Calculations with PET-OMAD-S in UPET are used to find the biaxial strain in the (001) plane for which ZrHfTiGeO8 (I-4) attains a volume per atom of 10.54 Å³, to within 0.02 Å³. The settings considered here are restricted to 0, +1, +2 and +3 %.

At 0 %, a value of 10.42 Å³ is obtained. It is known that stretching a crystal usually gives it more volume. With the current value too low, the calculation was therefore repeated at +1 %, which yielded 10.54 Å³. The result is therefore sufficiently close to the target of 10.54 Å³, and no further runs were needed.